Aim: find which of 9 crystals of space group P4/mmm has a transverse speed of sound of 4.4 km/s, within 0.1 km/s. The transverse speed of sound is calculated with PBEsol in VASP 6.6.1, one candidate at a time. For every candidate, the mean atomic mass is known in advance. It is listed below.

| candidate | mean atomic mass (u) |
|---|---|
| TiTa2Mo3 | 116.3 |
| BaMgS2 | 56.4 |
| BaCaTi2O6 | 36.9 |
| ZrVB2 | 40.9 |
| NiPd | 82.6 |
| VIr | 121.6 |
| Cs2AgAsCl6 | 66.1 |
| ScAlRh2 | 69.4 |
| Mg2HfTiO6 | 37.1 |

For crystals of space group P4/mmm, earlier results link mean atomic mass and transverse speed of sound. A higher mean atomic mass mostly comes with a lower transverse speed of sound. The choice below follows this. First candidate: Mg2HfTiO6. Its transverse speed of sound comes out at 4.1 km/s. Below the target. Next candidate: BaCaTi2O6, with a lower mean atomic mass of 36.9 u. Result: 4.5 km/s. This crystal is the one sought. The search ends.